This search asks at which biaxial strain in the (001) plane Mg2C3 (Pnnm) reaches a density of 2.31 g/cm³, within 0.01 g/cm³. VASP with PBEsol supplies the values. Only the settings -3.6, -2.4, -1.2 and 0 % are available for a run, and the search stays within them.

A first run at 0 % returns 2.25 g/cm³.

At this point the value is too low. The next run uses -1.2 %, because stretching a crystal usually lowers its density, and it gives 2.28 g/cm³.

From a straight line through the last two points, the target lies at about -2.4 %. The nearest setting, -2.4 %, gives 2.31 g/cm³.

This lies within the tolerance, so the search stops after three runs.